Which of 12 films that contain antimony has an ionisation energy of 4.75 eV, within 0.03 eV? We calculate the ionisation energy one candidate at a time with PBEsol in VASP. Values of the mean nearest-neighbour distance from earlier calculations are available for all candidates and appear in the table that follows.

\begin{tabular}{lrrr}
\hline
candidate & crystal structure & film & mean nearest-neighbour distance (Å) \\
\hline
IrSbTe(100) & Pca2\_1 & 9.6 Å & 2.5755 \\
Al2GaInSb4(11-20) & R3m & 8.8 Å & 2.6756 \\
Al4GaSb4P(11-20) & R3m & 6.4 Å & 2.5670 \\
LaSb(110) & rock salt & 4.6 Å & 3.0650 \\
B5SbAs4(11-20) & R3m & 6.9 Å & 2.0473 \\
Al4BSb5(100) & Imm2 & 8.4 Å & 2.5023 \\
KSbF6(001) & Fm-3m & 9.0 Å & 1.9926 \\
Al2Ga3SbAs4(11-20) & R3m & 6.1 Å & 2.4712 \\
InAlSb2(11-20) & P3m1 & 4.5 Å & 2.6685 \\
AlGa2Sb3(100) & Imm2 & 8.7 Å & 2.6457 \\
Ga4CdSb4S(11-20) & R3m & 6.4 Å & 2.5570 \\
Al5Sb3P2(11-20) & – & 11 Å, P at the surface & 2.4761 \\
\hline
\end{tabular}

The choice of candidates was guided by earlier results for films that contain antimony, in which a larger mean nearest-neighbour distance mostly came with a lower ionisation energy.

We begin with AlGa2Sb3(100), which gives 4.65 eV. The value falls short of the target, so the next candidate has a smaller mean nearest-neighbour distance. This is IrSbTe(100), with 2.5755 Å, and it gives 4.75 eV. That places it within the tolerance, and the search concludes after two runs.